## Search over biaxial strain in the (100) plane for a target density of As3N5 (Imm2)

The task was to determine at which biaxial strain in the (100) plane As3N5 (Imm2) has a density of 5.271 g/cm³ to within 0.020 g/cm³. I answered it with PBEsol runs in VASP. The available settings are limited to -2.4, -1.2, 0, +1.2 and +2.4 %, and I have no runs at any other value.

Starting point: 0 %, result 5.386 g/cm³. So far the result is too high. It is known that stretching a crystal usually lowers its density. On that basis I continued with +2.4 %, which gave 5.145 g/cm³. From a straight line through the last two runs I expected the target near +1.1 %. The run at +1.2 %, the nearest setting, gave 5.264 g/cm³. The result lies within the tolerance of the target, so no further runs are needed.

I summarize the runs in the table that follows, keeping the order in which they were run.

| strain (%) | density (g/cm³) |
|---|---|
| 0 | 5.386 |
| 2.4 | 5.145 |
| 1.2 | 5.264 |